### Films with (11-20) faces screened by electron affinity

Starting from 9 films with (11-20) faces, candidates were calculated one by one with r2SCAN+D4 in the unnamed plane-wave code to find one with an electron affinity of 4.95 eV, within 0.07 eV. The crystal structures had been relaxed with PBEsol before these calculations. The table below lists the band gap of the candidates, taken from earlier calculations.

| candidate | crystal structure | film | band gap (eV) |
|---|---|---|---|
| Al2O3(11-20) | R-3 | 9.6 Å | 4.4 |
| ZnHgSeS(11-20) | P3m1 | 10.1 Å | 1.4 |
| Na3I2Br(11-20) | P-6m2 | 8.6 Å | 4.4 |
| InF3(11-20) | R-3c | 13.5 Å | 3.6 |
| Zn2Hg3Te4Se(11-20) | R3m | 6.6 Å | 1.4 |
| In2AsP(11-20) | R3m | 4.2 Å | 1.9 |
| GaIn3N4(11-20) | R3m | 8.6 Å | 0.7 |
| Al2GaAs3(11-20) | P3m1 | 6.0 Å | 0.5 |
| GaInSb2(11-20) | R3m | 4.5 Å | 1.3 |

In earlier results for films with (11-20) faces, those with a larger band gap mostly had a smaller electron affinity, and this trend guided the search.

Na3I2Br(11-20) was taken as the first candidate. Its electron affinity was 2.12 eV.

The result was below the target, and the next candidate was chosen with a smaller band gap. This was Al2GaAs3(11-20) (0.5 eV), which gave 4.99 eV.

The value was within the tolerance, so this crystal was taken as the result of the search.